# Tuning the maximum zone-centre phonon frequency without LO shift of HfO2 (Pca2_1) by strain along [010] under uniaxial stress

The question is which strain along [010] under uniaxial stress brings the maximum zone-centre phonon frequency without LO shift of HfO2 (Pca2_1) to 749 cm⁻¹, within 1 cm⁻¹. Each run uses PBEsol in VASP 6.6.1. Only the settings -1.6, -0.8, 0, +0.8 and +1.6 % are available for runs.

The search starts at 0 % and gets 736 cm⁻¹.

Too low so far. With a single run the direction is unknown, so -1.6 % is tried next: 749 cm⁻¹.

The run at -1.6 % lands within tolerance: 749 cm⁻¹. Total: two runs.